### A target ionisation energy among films that contain zirconium

Our target is an ionisation energy of 6.4 eV, within 0.1 eV, among 9 films that contain zirconium. The ionisation energy is calculated one crystal at a time with PBE in GPAW. The structures used here had already been relaxed with PBEsol.

We start from known values. Earlier calculations give the following band gaps:

```json
[
  {"candidate": "Zr2Hf3O10(100)", "crystal structure": "–", "film": "9 Å, Zr at the surface", "band gap (eV)": 3.0},
  {"candidate": "Zr3Hf2O10(001)", "crystal structure": "–", "film": "8 Å, Hf at the surface", "band gap (eV)": 3.1},
  {"candidate": "ZrSiC2(10-10)", "crystal structure": "P6_3mc", "film": "14.2 Å", "band gap (eV)": 0.2},
  {"candidate": "ZrNF(110)", "crystal structure": "half-Heusler", "film": "5.5 Å", "band gap (eV)": 2.5},
  {"candidate": "ZrTiO4(100)", "crystal structure": "Pmn2_1", "film": "5.8 Å", "band gap (eV)": 4.0},
  {"candidate": "ZrO2(100)", "crystal structure": "P4_2/nmc", "film": "3.6 Å", "band gap (eV)": 3.4},
  {"candidate": "ZrS2(010)", "crystal structure": "P2_1/c", "film": "12.7 Å", "band gap (eV)": 0.8},
  {"candidate": "ZrHfSe4(100)", "crystal structure": "I-4m2", "film": "10.5 Å", "band gap (eV)": 0.5},
  {"candidate": "ZrSe2(100)", "crystal structure": "Pca2_1", "film": "10.0 Å", "band gap (eV)": 0.8}
]
```

Among films that contain zirconium, a larger band gap mostly goes with a higher ionisation energy, according to earlier results. That helps us pick the next candidate. The first candidate, ZrS2(010), comes out at 4.1 eV. That is too low, so next we take a crystal with a larger band gap: ZrO2(100), whose band gap is 3.4 eV. It gives 6.2 eV. Going by a straight line through the last two points, a band gap of about 3.6 eV should hit the target. The nearest candidate left is ZrTiO4(100) (4.0 eV), giving 7.5 eV. Let's close this search. Our rule and the runs so far tell us the right crystal should sit between 3.4 eV and 4.0 eV in band gap. There is no remaining candidate in that interval. Of everything we computed, ZrO2(100) came closest, with 6.2 eV.